**Finding the share of Sn replaced by Ge that gives SnF2 (P4_12_12) a chosen band gap**

This section asks what share of Sn replaced by Ge brings the band gap of SnF2 (P4_12_12) to 3.87 eV. A tolerance of 0.04 eV applies, and the calculations use PBEsol in VASP 6.6.1. The accessible settings are limited to 0, 25, 50, 75 and 100 %.

The initial run is made at 25 % and gives 3.19 eV. The value so far falls short of the target. To find the direction, a second run is made at 50 %, which gives 3.44 eV. The last two runs define a straight line that meets the target at roughly 93 %. The setting 100 % lies closest to this. It gives 3.86 eV. This lies within the tolerance of the target, and the search ends.